Among 12 crystals that contain gallium, we want one with a mean nearest-neighbour distance of 2.58 Å, give or take 0.02 Å. The calculations use PBE+D3(BJ) in Quantum ESPRESSO and treat one candidate per run.

The table below lists the mean atomic mass of each candidate, which is already known.

| candidate | mean atomic mass (u) |
|---|---|
| GaN (rock salt) | 41.9 |
| Ga2AsP (P-4m2) | 61.3 |
| Al3GaAg4Se4O4 (R3m) | 60.1 |
| Ga4N3Cl3 (Cm) | 42.7 |
| GaInSe2 (Cm) | 85.6 |
| Ga4TeSeS2 (P3m1) | 68.7 |
| GaCuTe2 (I-42d) | 97.1 |
| AlGaAg2Se2O2 (Pm) | 62.8 |
| GaHgO2 (P4mm) | 75.6 |
| Ga2SeS (P3m1) | 62.6 |
| AlGa2B3As3N3 (P-62m) | 38.8 |
| GaIn2As2P (I-4m2) | 80.0 |

The search is guided by a trend seen in earlier results for crystals that contain gallium. Those with a higher mean atomic mass mostly also have a larger mean nearest-neighbour distance. The search begins with GaN, whose mean nearest-neighbour distance is 2.12 Å. Too low, so we choose a higher mean atomic mass. The next candidate is GaHgO2 (75.6 u), which gives 2.07 Å. Against the rule of thumb, GaHgO2 takes us further from the target. Clearly other factors matter besides the mean atomic mass, so the search continues. Since the value is too low, we pick GaCuTe2, whose mean atomic mass is higher at 97.1 u. The calculation gives 2.58 Å. This is the crystal the search was looking for.